Tuning the band gap of LaCuS2 (P2_1/c) by pressure

Target: band gap of LaCuS2 (P2_1/c) equal to 1.023 eV, tolerance 0.002 eV. Variable: pressure. Method: PBEsol. Program: CP2K 2026.2. Runs are available only at the following settings: 0, 4, 8 and 16 GPa.

At 0 GPa, the calculated value is 1.028 eV. Run 1 was made at an extreme setting, and its result was too high. The search therefore continues on one side only, with 8 GPa. Result: 0.934 eV. Bracket: 0 GPa to 8 GPa. Next setting: 4 GPa. Result: 1.022 eV. The result agrees with the target of 1.023 eV within the tolerance. The search is complete after three runs. The exact target value of 1.023 eV lies at about 3.33 GPa, according to interpolation between runs.